## Searching crystals of three elements for a chosen density

We ask which of 11 crystals of three elements has a density of 4.30 g/cm³, within 0.20 g/cm³. The density is calculated with SevenNet-0 in SevenNet, one candidate at a time.

The following table gives the mean atomic mass, already available for all candidates.

\begin{tabular}{lr}
\hline
candidate & mean atomic mass (u) \\
\hline
MgGeN2 (Pna2\_1) & 31.24 \\
Ni3Sn2S2 (R-3m) & 68.23 \\
CdCo3N (Pm-3m) & 60.64 \\
HfNF (Pmn2\_1) & 70.50 \\
GaInSb2 (R3m) & 107.02 \\
GeSnO4 (P-42\_1m) & 42.56 \\
Ca2ClF3 (R3m) & 28.77 \\
LiMnPd2 (Heusler) & 68.68 \\
GaInN2 (Pmc2\_1) & 53.14 \\
Ge2SiN4 (Cc) & 32.77 \\
MgSiO3 (R3c) & 20.08 \\
\hline
\end{tabular}

The choice of candidates is guided by earlier results for crystals of three elements, in which a higher mean atomic mass usually came with a higher density. A first calculation on MgSiO3 yields 3.87 g/cm³. Since the value is too low, we move to a crystal with a higher mean atomic mass, namely Ca2ClF3 at 28.77 u. Its result is 2.77 g/cm³. Against the guiding tendency, Ca2ClF3 ends up further from the target, a reminder that the mean atomic mass is not all that counts. We carry on. As the value is too low, the next candidate should have a higher mean atomic mass. For GaInN2, with 53.14 u, the calculation gives 6.41 g/cm³. From a linear estimate based on the last two results, the target should lie at a mean atomic mass near 39.01 u. The nearest remaining candidate, GeSnO4 at 42.56 u, gives 6.35 g/cm³. As the value is too high, the next candidate should have a lower mean atomic mass. For MgGeN2, with 31.24 u, the calculation gives 4.30 g/cm³. That crystal meets the target within the tolerance, so the search concludes here, having taken five runs.